Pressure and the density of TiTa2NbN4 (R3m)

The goal is the pressure at which TiTa2NbN4 (R3m) has a density of 11.167 g/cm³, to within 0.010 g/cm³. Runs use r2SCAN in the unnamed code. The calculations can be run at 0, 2, 4, 6 and 8 GPa and at no other settings.

We start at 4 GPa and obtain 11.296 g/cm³. The current result is too high, and pressure raises the density. The search therefore moves to 2 GPa and obtains 11.229 g/cm³. The last two runs, joined by a straight line, point to about 0.1 GPa. The closest setting we can use is 0 GPa, giving 11.163 g/cm³. This meets the target of 11.167 g/cm³ within tolerance, and the search ends after three runs in total.